# Finding the biaxial strain in the (0001) plane that gives ZnGeN2 (R3m) the wanted maximum zone-centre phonon frequency without LO shift

Here the target is a maximum zone-centre phonon frequency without LO shift of 725.8 cm⁻¹ for ZnGeN2 (R3m), within 2.0 cm⁻¹, and the quantity we vary is the biaxial strain in the (0001) plane. Calculations are done with PW91 in SIESTA. Keep in mind that calculations are available only at -1.6, -0.8, 0, +0.8 and +1.6 %, so the answer has to be one of these settings.

A first run at +1.6 % gives 715.5 cm⁻¹. A value that is too low at an extreme setting leaves only one direction open. Accordingly, +0.8 % was examined next, and it gave 724.7 cm⁻¹. The target is met within the tolerance, and the search is complete.